Our question is simple to state: what biaxial strain in the (11-20) plane brings the volume per atom of Fe5Ni (R-3m) to 13.76 Å³, to within 0.01 Å³? Calculations with PBE in the unnamed code will tell us. Runs are available at -1.6, -0.8, 0, +0.8 and +1.6 % and at no other settings.

A first calculation at +1.6 % yields 13.89 Å³. It helps to recall that stretching a crystal usually gives it more volume. With the value too high, this points us toward 0 %, which gives 13.82 Å³. A linear estimate from the last two runs points to about −1.37 %. The nearest setting available is −1.6 %, and there the result is 13.69 Å³. From a linear estimate through the last two runs we get about −0.74 %, so we run at the nearest available setting, −0.8 %. It gives 13.76 Å³. We are now close enough to the target of 13.76 Å³, and the search is complete after four runs.

To close this part, the following table gathers all the runs in the order they were carried out.

```
strain (%)  volume per atom (Å³)
1.6                        13.89
0                          13.82
−1.6                       13.69
−0.8                       13.76
```